### Memo: biaxial strain in the (001) plane needed to reach a target mean nearest-neighbour distance for GaAs (zinc blende)

This memo reports a search for the biaxial strain in the (001) plane at which GaAs (zinc blende) has a mean nearest-neighbour distance of 2.4210 Å, to within 0.0010 Å. All runs use r2SCAN+D3(BJ) in GPAW. Only the following settings can be checked: -3, -2, -1 and 0 %.

A first calculation at 0 % returns 2.4476 Å. Current result: too high. It is known that stretching a crystal usually moves its atoms apart. That points to −1 %, which gives 2.4388 Å. From the last two points, a linear estimate places the target at about −3.0 %. The run at −3 %, the closest setting, returns 2.4214 Å. That is within tolerance of the target, so the search stops here.

Run log, in chronological order:

| strain (%) | mean nearest-neighbour distance (Å) |
|---|---|
| 0 | 2.4476 |
| −1 | 2.4388 |
| −3 | 2.4214 |